**Strain along [0001] under uniaxial stress as a handle on the volume per atom of Si7GeC8 (P3m1)**

For Si7GeC8 (P3m1), we want the strain along [0001] under uniaxial stress that gives a volume per atom of 10.441 Å³ within 0.010 Å³. Calculations with r2SCAN in the unnamed code settle this. We can run the calculations at -1, 0, +1 and +2 %, and at no other settings.

At +2 %, the first result is 10.703 Å³.

So far the result is too high, and stretching a crystal usually gives it more volume. That points to 0 % as the next setting. It gives 10.524 Å³.

A straight line through the last two runs reaches the target at about −0.9 %. The nearest available setting is −1 %, which gives 10.437 Å³.

The result lies within the tolerance, and the search is done after three runs.